# Tuning the lattice parameter a of SiO2 (P3_121) through the pressure

Aim: find the pressure at which SiO2 (P3_121) has a lattice parameter a of 4.66 Å, within 0.02 Å, using non-SCC DFTB in DFTB+ 25.1. Settings are limited to 0, 3, 6, 9 and 12 GPa.

The first run, at 0 GPa, gives 4.90 Å.

Because pressure usually shortens the lattice parameters, a value that is too high points to 6 GPa as the next setting. It gives 4.66 Å.

The target, 4.66 Å, is reached within tolerance, so the search ends here after two runs.